# Finding the share of Si replaced by Ga that gives HfTiSi4 (Amm2) a chosen lattice parameter b

At what share of Si replaced by Ga is the lattice parameter b of HfTiSi4 (Amm2) equal to 3.630 Å, within 0.003 Å? optB88-vdW calculations in CP2K 2026.2 give the answer. Runs are possible only at the following settings: 0, 5, 12.5 and 25 %.

First run: 12.5 %, result 3.652 Å. Too high. One point gives no direction, so the next run is at 0 %, with 3.620 Å. By a straight line through the last two points, the target lies at about 3.9 %. 5 % is the nearest setting and gives 3.632 Å. This is within the tolerance of the target, so the search ends.

The runs, in the order in which they were carried out, are as follows.

```
share replaced (%)  b (Å)
12.5                3.652
0                   3.620
5                   3.632
```